For NiAs2 (Pnnm), the thickness of a film with (100) faces that brings the mean nearest-neighbour distance to 2.2417 Å within 0.0020 Å was sought through calculations with PBEsol in VASP. The settings available for the runs are limited to 4.7, 7.1, 9.5 and 11.8 Å.

The first run, at 11.8 Å, gave 2.2908 Å.

Since the first run, at the outermost setting, gave too high a value, only one direction was left open. Accordingly, 9.5 Å was examined next, and 2.2805 Å was obtained.

Since the last step approached the target without reaching it, the setting was moved further, to 7.1 Å, yielding 2.2760 Å.

The direction proved correct but the step too small, and a further run at 4.7 Å gave 2.2427 Å.

The target of 2.2417 Å was thus met within the tolerance, and no further runs were made.